### Finding a crystal with a given formation energy among crystals that contain strontium

We are looking for a crystal among 12 crystals that contain strontium whose formation energy is -1.1399 eV/atom to within 0.1000 eV/atom. The formation energy is calculated for one candidate after another, using PBE in Quantum ESPRESSO 7.5. We begin with what earlier calculations tell us: the volume per atom of every candidate, shown in the table below.

| candidate | structure | volume per atom (Å³) |
|---|---|---|
| Sr2LaFeO6 | R-3 | 14.3 |
| Sr2TiNbSe6 | P4/mmm | 26.1 |
| Sr2FeH6 | Fm-3m | 11.5 |
| SrLiN | P4_2/mmc | 18.2 |
| Cs5Sr2BiSb2 | I4mm | 50.8 |
| SrAl2Si2 | P-3m1 | 22.7 |
| SrLi8MgB4O12 | P2/m | 10.1 |
| SrMg2 | cubic Laves | 31.4 |
| BaSrLi8B4O12 | Cmmm | 11.4 |
| Sr2ScTaO6 | C2/m | 13.3 |
| Sr2ZrTiO6 | Fm-3m | 13.3 |
| BaSrZn2N2F2 | P4mm | 15.6 |

Our choice was guided by earlier results for crystals that contain strontium, which show that those with a larger volume per atom mostly also have a higher formation energy.

1. We start with Sr2LaFeO6. Its formation energy is -2.3892 eV/atom.
2. Since we are below the target, we look for a larger volume per atom. For Sr2TiNbSe6 it is 26.1 Å³, and the result is -1.1755 eV/atom.

So this is the crystal that was sought, and the search ends at this point.